Selecting among crystals of four elements by effective electron mass

The search covers 8 crystals of four elements for an effective electron mass of 0.327 mₑ ± 0.020 mₑ. Each candidate is calculated separately with SCAN in VASP 6.6.1. Structural relaxation was done separately, with LDA, before these runs. The candidates and their minimum direct gaps, from earlier calculations:

| candidate | minimum direct gap (eV) |
|---|---|
| La2AlGaO6 (C2/m) | 4.604 |
| Ca2TiSnO6 (I4/m) | 3.826 |
| TiSnPb2O6 (I4/m) | 2.752 |
| Cs2TlBiF6 (Fm-3m) | 2.815 |
| Cd3HgTe2Se2 (Pmm2) | 0.355 |
| AlGaSbAs (P3m1) | 0.675 |
| La2AlGaS6 (C2/m) | 1.057 |
| La2AlGaSe6 (C2/m) | 0.604 |

Earlier results for crystals of four elements mostly pair a larger minimum direct gap with a larger effective electron mass. The next candidate is chosen on that basis.

The first candidate is La2AlGaO6, with an effective electron mass of 0.669 mₑ. To bring the value down, TiSnPb2O6 (minimum direct gap 2.752 eV, so smaller) is tried: 0.333 mₑ. That meets the target within the tolerance. This crystal is the one sought, and the search ends here.